**Setting the distance to the site's neighbours of PbTiO3 (P4mm) through the choice of share of O replaced by N**

Which share of O replaced by N gives PbTiO3 (P4mm) a distance to the site's neighbours of 1.8309 Å, within 0.0020 Å? Runs with PBE in Quantum ESPRESSO 7.5 settle it. You can run the calculation at 0, 5.56, 8.33 and 16.67 %, but at no other setting.

At 16.67 %, the first result is 1.8640 Å.

The first run used an end setting of the range and its result was too high, so only settings on one side remain. The next is 8.33 %, which gives 1.8299 Å.

That meets the target 1.8309 Å within the tolerance. Search complete after two runs.